The aim is to identify which of 11 crystals of four elements has a formation energy of -0.4949 eV/atom within 0.0600 eV/atom. Candidates are calculated one after another with PBE in VASP 6.6.1. For all candidates, the mean atomic mass is available in advance, as listed below.

| candidate | structure | mean atomic mass (u) |
|---|---|---|
| Mg4GeSnO8 | P3m1 | 29.8 |
| Y5Mn4Rh11B4 | P4/mmm | 76.6 |
| LuSc3AlN5 | R3m | 40.7 |
| Ga4InSb2As3 | Imm2 | 86.2 |
| Ho2TmCo2Ge7 | Amm2 | 93.8 |
| ErFe6Co6B6 | R-3m | 48.5 |
| Y2CoNi2P5 | Ibam | 50.9 |
| Fe3GeS4O | P-6m2 | 42.7 |
| SrZrGaSb | Amm2 | 92.6 |
| ZrHfMnSi4 | Cmcm | 62.4 |
| MgZn3Sn2O8 | Pm | 41.8 |

The choice of candidates is guided by earlier results for crystals of four elements, in which a higher mean atomic mass mostly goes with a higher formation energy. A first calculation is made for Mg4GeSnO8, yielding -2.1925 eV/atom. This result is below the target, so a crystal with a higher mean atomic mass is taken next: SrZrGaSb, whose mean atomic mass is 92.6 u. It gives -0.4359 eV/atom. This is within the tolerance around the target of -0.4949 eV/atom, so this crystal is the one sought. The search is ended after two runs.